Tuning the mean nearest-neighbour distance of GaInAsP (P3m1) by shear strain between [1-100] and [11-20]

We search for the shear strain between [1-100] and [11-20] that brings the mean nearest-neighbour distance of GaInAsP (P3m1) to 2.4601 Å. The tolerance is 0.0007 Å. All runs use PET-OMAD-S in UPET 0.3.1. The runs are limited to 0, +1.8, +3.6 and +5.4 %.

We start at 0 %. The result is 2.4737 Å.
The first run at an extreme setting gave a value that was too high. This leaves settings on one side only. We therefore try +1.8 %. The result is 2.4688 Å.
By a linear estimate, the target lies at about +5.0 %. The next run is at +5.4 %, the nearest available setting. It yields 2.4603 Å.
The result lies within the tolerance. No further runs are needed.